The task is to determine at which biaxial strain in its plane the band gap of ZrSeS (single layer) comes to 1.06 eV within 0.02 eV. Each run is an optB88-vdW calculation in VASP. Only the settings 0, +1, +2 and +3 % are open to calculation, so the search proceeds over this list alone.

The first run, at 0 %, gives 0.72 eV. With the first setting taken from one end of the range, the value it gives is too low, and so the search can only continue in one direction. Moving on to +2 %, we obtain 0.95 eV.

If the last two results are joined by a straight line, the target falls at about +3.0 %. We calculate at +3 %, the available setting nearest to it, and get 1.05 eV. This is within the tolerance of the target, so the search ends here.